**Crystals of space group I4/mmm: selection by longitudinal speed of sound**

The search covers 10 crystals of space group I4/mmm, with the goal of a longitudinal speed of sound of 4.07 km/s to within 0.20 km/s. Candidates are calculated one by one with PET-OMat-S as implemented in UPET 0.3.1. The mean atomic mass of each candidate is already known and is listed in the table below.

| candidate | mean atomic mass (u) |
|---|---|
| Sc5In2N7 | 39.46 |
| FeCo8Se4S4 | 57.14 |
| K6SeS2 | 41.96 |
| Ti2VN3 | 31.45 |
| NiRu2Si6 | 47.70 |
| TiCr2Ga5 | 62.56 |
| Pd3Pt5 | 161.83 |
| WGe2 | 109.70 |
| Nb2W2C3 | 84.22 |
| NiAgRu2 | 92.18 |

The choice is guided by earlier results for crystals of space group I4/mmm, in which a higher mean atomic mass was mostly accompanied by a lower longitudinal speed of sound.

Starting with Nb2W2C3, the search obtains a longitudinal speed of sound of 6.58 km/s. Since the result is above the target, a crystal with a higher mean atomic mass is chosen next. This is Pd3Pt5, whose mean atomic mass is 161.83 u, and its result is 3.96 km/s. This crystal meets the target of 4.07 km/s within the tolerance, and the search ends after two runs.